This search looks for the share of Y replaced by Sc that brings the lattice parameter c of Y4ZrHfO10 (Amm2) to 10.9384 Å, within 0.0300 Å, using r2SCAN in VASP. Runs are possible only at 0, 25, 50, 75 and 100 %.

The first run, at 75 %, gives 10.6466 Å. That is too low, and one run does not show which way to go, so a second run is made at 100 %. It gives 10.4385 Å. Following a straight line through the last two runs, about 40 % should hit the target. At 50 %, the nearest setting available, the result is 10.8455 Å. The last change moved toward the target without reaching it, so 25 % is next and gives 11.0120 Å. No setting meets the target of 10.9384 Å. The results of 25 % and 50 %, neighbouring settings, lie on either side of it, but neither is within the tolerance. Closest is 25 %, with 11.0120 Å. A straight line between the two results reaches 10.9384 Å at about 36 %.